For Zr3HfO8 (Amm2), we look for the strain along [001] under uniaxial stress giving a minimum direct gap of 3.90 eV, accepting results within 0.03 eV. The calculations use PBE in VASP. Only the settings -4.5, -3, -1.5 and 0 % are available for runs in this workflow.

The search begins with a run at 0 %. The result is 4.20 eV. The first run used a setting at the end of the available range, and its result was too high. Only settings on one side therefore remain, and the next to try is −1.5 %, which gives 4.10 eV. Drawing a straight line through the two most recent points suggests about −4.5 %. The closest setting that can be used is −4.5 %, yielding 3.70 eV. A linear estimate from the last two results puts the target at roughly −3.0 %, so the next run is at −3 %. It gives 3.91 eV. This meets the target of 3.90 eV within the tolerance, which concludes the search.